For Mg2GeSnO6 (Cm), the biaxial strain in the (100) plane giving a minimum direct gap of 0.51 eV (within 0.01 eV) is determined by a series of PBEsol runs in VASP 6.6.1. No settings other than -1.6, -0.8, 0, +0.8 and +1.6 % were considered in the runs.

Starting at 0 %, a value of 0.57 eV is obtained.

The value exceeds the target, but the direction of change cannot be told from a single run. A further run at +1.6 % gives 0.47 eV.

Linear estimation from the last two results gives about +0.96 %. At +0.8 %, the nearest setting available, 0.52 eV is obtained.

The target is thus met within the tolerance after three runs.